**Screening crystals of space group R-3m that contain silver for a target Fermi velocity**

This search covers 8 crystals of space group R-3m that contain silver. The target Fermi velocity is 3.952 ×10⁵ m/s, with a tolerance of 0.300 ×10⁵ m/s. One candidate at a time is calculated with PBE, using GPAW 26.7.0. For each candidate, earlier calculations provide the mean nearest-neighbour distance. The table collects these values.

```
candidate  mean nearest-neighbour distance (Å)
AgRu                                     2.749
AgAu                                     2.930
CoAg                                     2.711
FeAg                                     2.748
AgPt                                     2.820
AlAgTe2                                  2.886
LiAg                                     2.812
AgIr                                     2.764
```

Among crystals of space group R-3m that contain silver, a larger mean nearest-neighbour distance mostly goes with a higher Fermi velocity. Earlier results show this. We use it to choose the next candidate.

We start with CoAg. The calculation gives 3.559 ×10⁵ m/s. This result is too low. A crystal with a larger mean nearest-neighbour distance is tried next. That is FeAg, with a mean nearest-neighbour distance of 2.748 Å. It gives 3.830 ×10⁵ m/s. This crystal meets the target within the tolerance. No further candidates are needed.